# Searching crystals of four elements for a target density

Which of 13 crystals of four elements has a density of 9.34 g/cm³, within 0.20 g/cm³? Candidates were calculated one after another with CHGNet 0.3.0 in the chgnet package. The table below lists the known mean atomic mass of each candidate.

```
candidate	mean atomic mass (u)
SrZrAl2O6 (Imm2)	32.9
NiSnPF (P4/mmm)	56.8
Ba2ZrTaO6 (P4/mmm)	64.3
La2MnAlO6 (P4/mmm)	45.6
Ba2NbBiO6 (P4/mmm)	67.3
Ba2ZrTiO6 (P4/mmm)	51.0
La2Au2SnAs (P-6m2)	144.2
YTaGe2O8 (I-4m2)	45.3
CsRbSiF6 (F-43m)	40.1
HfMoPb3O7 (I4mm)	84.0
La2TiCoO6 (Fm-3m)	48.1
Ca2TiGeO6 (P4/mmm)	29.7
Mg2Cd2TeS3 (Pmmm)	62.2
```

Among crystals of four elements, a higher mean atomic mass has mostly gone with a higher density in earlier results. The search was guided by this relation.

The first candidate, Ba2ZrTiO6, gives a density of 5.92 g/cm³. With the value below the target, we turned to HfMoPb3O7, whose mean atomic mass is higher at 84.0 u, giving 9.22 g/cm³. Since its value matches the target of 9.34 g/cm³ within the tolerance, this crystal is the one that was looked for.